Which of 8 crystals of space group R3c has a maximum zone-centre phonon frequency without LO shift of 294 cm⁻¹, within 10 cm⁻¹? The maximum zone-centre phonon frequency without LO shift is calculated for one candidate at a time, with PBEsol in GPAW 26.7.0.

The table lists the mean atomic mass of all candidates, known beforehand.

| candidate | mean atomic mass (u) |
|---|---|
| Ag3AsO3 | 64 |
| GaInS3 | 56 |
| AlInSe3 | 76 |
| MgSiO3 | 20 |
| AlInO3 | 38 |
| AlInS3 | 48 |
| ScInO3 | 42 |
| ScAlO3 | 24 |

The search relies on earlier results for crystals of space group R3c. In these, the maximum zone-centre phonon frequency without LO shift is mostly lower where the mean atomic mass is higher.

Candidate 1 is ScInO3. The calculated maximum zone-centre phonon frequency without LO shift is 626 cm⁻¹. That is too high. Next comes a crystal with a higher mean atomic mass: AlInSe3, at 76 u. It gives 289 cm⁻¹. This is the crystal that was looked for. The search ends here.